This section searches 9 films that contain oxygen for an ionisation energy of 5.68 eV, with a tolerance of 0.08 eV. We compute the ionisation energy of one candidate after another with PBE in VASP.

The starting point is the mean nearest-neighbour distance of each candidate, which earlier calculations supply as follows.

| candidate | crystal structure | film | mean nearest-neighbour distance (Å) |
|---|---|---|---|
| Ga2Ge2O7(001) | C2/c | 9.3 Å | 1.78 |
| SiO2(100) | – | 8 Å, O at the surface | 1.74 |
| TiO2(001) | Pbcn | 4.9 Å | 1.81 |
| MgZn2HgO4(11-20) | P3m1 | 8.4 Å | 1.98 |
| ScGaO3(100) | C2/m | 6.3 Å | 1.90 |
| CrO2(001) | P4_2/mnm | 5.8 Å | 1.76 |
| LuTiClO3(100) | C2/m | 4.8 Å | 2.04 |
| Si3GeO8(100) | Cmmm | 9.1 Å | 1.76 |
| MgZn2CdO4(11-20) | P3m1 | 5.0 Å | 1.96 |

The choice of the next candidate follows a trend seen in earlier results for films that contain oxygen: a larger mean nearest-neighbour distance mostly comes with a lower ionisation energy. The search starts with TiO2(001). Its ionisation energy is 6.99 eV. The value lies above the target. We therefore choose MgZn2CdO4(11-20), with a larger mean nearest-neighbour distance of 1.96 Å, and obtain 5.69 eV. The crystal therefore satisfies the condition, and the search stops here.